Tuning the lattice parameter c of H3C8NOF2 (P2_1/c) through the pressure

The aim is to find the pressure at which H3C8NOF2 (P2_1/c) has a lattice parameter c of 10.5247 Å, to within 0.0500 Å. The runs use rVV10 in VASP. Only a fixed set of settings can be run here: 0, 2, 4 and 6 GPa.

The search begins at 0 GPa, with a result of 11.3307 Å. The value so far is too high. Since pressure usually shortens the lattice parameters, the next setting to try is 2 GPa. It gives 10.8333 Å. Going by a straight line through the last two results, the target should be near 3.2 GPa. At 4 GPa, the nearest setting, we get 10.5480 Å. Good enough. The search is finished.